For CaCO3 (Pnma), we look for the share of Ca replaced by Cd at which the band gap comes to 3.6 eV, allowing a deviation of 0.2 eV. Each run uses PBE in CP2K 2026.2. Structural relaxation was not part of these runs: it had been done before with r2SCAN. Calculations are available only at the following settings: 0, 25, 50, 75 and 100 %.

We begin at 50 % and obtain 3.9 eV.

So far the value is above the target. A second point at 75 % gives 3.1 eV.

Here the search ends without success. The results for 50 % and 75 %, two neighbouring settings, bracket the target of 3.6 eV, and neither is close enough. We report 50 % as the closest, with 3.9 eV. A straight line between the two would reach the target at about 59 %.